The task is to find the strain along [11-20] under uniaxial stress at which Ge (P6_3/mmc) has a density of 5.319 g/cm³, to within 0.004 g/cm³. The density is calculated with PBEsol in VASP. The available settings are -2.25, -1.5, -0.75 and 0 %, and no other values can be run.

We start at 0 %. The result is 5.292 g/cm³.

It is known that stretching a crystal usually lowers its density. Since the value so far is too low, this points the search toward -0.75 %, and that setting gives 5.318 g/cm³. This is within the tolerance of the target, so the search ends here.